## Band gap across crystals that contain indium and the search for a target value

The task is to pick out, from 15 crystals that contain indium, a crystal whose band gap is 4.320 eV within 0.200 eV. Each candidate is calculated in turn with MS2, using GPAW. These values were computed on structures that had already been relaxed with r2SCAN.

For every candidate the mean atomic mass is already available, as shown in the following table.

| candidate | structure | mean atomic mass (u) |
|---|---|---|
| Y3InN4 | C2/m | 54.70 |
| InAs | rock salt | 94.87 |
| In8AgAu | C222 | 122.34 |
| InN | rock salt | 64.41 |
| Al3InP4 | P-43m | 39.96 |
| ScInSi2O7 | C2 | 29.81 |
| InF3 | Fm-3m | 42.95 |
| AlGa2InSb3P | Pm | 84.69 |
| AgInTe2 | I-42d | 119.47 |
| LiIn2Rh | Heusler | 84.87 |
| Ga2InSbAsP | Pmn2_1 | 80.32 |
| GaInCu2W4O16 | C2 | 54.29 |
| InAg | P4/mmm | 111.34 |
| Sc2AlInSi4O14 | C2 | 25.82 |
| ScAl2InN4 | P4mm | 33.72 |

Among crystals that contain indium, a higher mean atomic mass has mostly gone with a smaller band gap in earlier results. That helped decide which candidate to try. I started with InF3, which gave 0.931 eV. That is too low, so the next candidate has a lower mean atomic mass: Sc2AlInSi4O14, with 25.82 u. It gave 4.408 eV. That matches the target of 4.320 eV within the tolerance, so this is the crystal I was looking for. It took two runs to find it.